# Searching films that contain phosphorus for a target ionisation energy

Which of 11 films that contain phosphorus reaches an ionisation energy of 5.43 eV, within 0.03 eV? We answer by computing candidates in turn with PBEsol+D3(BJ) in GPAW 26.7.0. Before computing these properties, we relaxed each structure with r2SCAN. Earlier calculations give the band gap of each candidate, as listed below.

| candidate | crystal structure | film | band gap (eV) |
|---|---|---|---|
| Al2GaAs2P(11-20) | P3m1 | 4.0 Å | 1.93 |
| InBP2(11-20) | R3m | 7.3 Å | 0.60 |
| AlGa2As2P(010) | Cm | 4.0 Å | 1.81 |
| Al2InP3(11-20) | P3m1 | 6.0 Å | 0.55 |
| Al4GaP5(100) | Imm2 | 7.8 Å | 1.37 |
| AlIn2P3(010) | Cc | 10.5 Å | 1.44 |
| SrCaPCl(110) | P4/mmm | 9.1 Å | 0.83 |
| Ga5As4P(100) | Imm2 | 6.0 Å | 0.31 |
| Al3GaIn2As3P3(010) | Cm | 18.2 Å | 1.07 |
| InP(11-20) | wurtzite | 8.4 Å | 1.45 |
| Ga6As5P(010) | Cm | 11.9 Å | 0.89 |

The choice of candidates follows a trend in earlier results for films that contain phosphorus. There, a larger band gap mostly comes with a higher ionisation energy.

The search begins with AlGa2As2P(010). Its ionisation energy is 5.54 eV.

The value lies above the target, so we move to a smaller band gap. AlIn2P3(010) has 1.44 eV and gives 5.34 eV.

A linear estimate from the last two results suggests a band gap near 1.61 eV. The closest remaining candidate is InP(11-20), with 1.45 eV. Its result is 5.40 eV.

The search is complete after three runs, as this crystal meets the target within the tolerance.